We searched for the strain along [100] under uniaxial stress at which the band gap of Ba2In2O5 (Ima2) equals 0.967 eV to within 0.005 eV. All runs used PBEsol as implemented in Quantum ESPRESSO 7.5. The accessible settings are restricted to -2.25, -1.5, -0.75 and 0 %.

At -1.5 %, the first calculation gave 0.999 eV. The value was too high, but one run cannot show the direction. We therefore ran a second calculation at -0.75 % and obtained 0.967 eV. This meets the tolerance. In total, the search required two runs.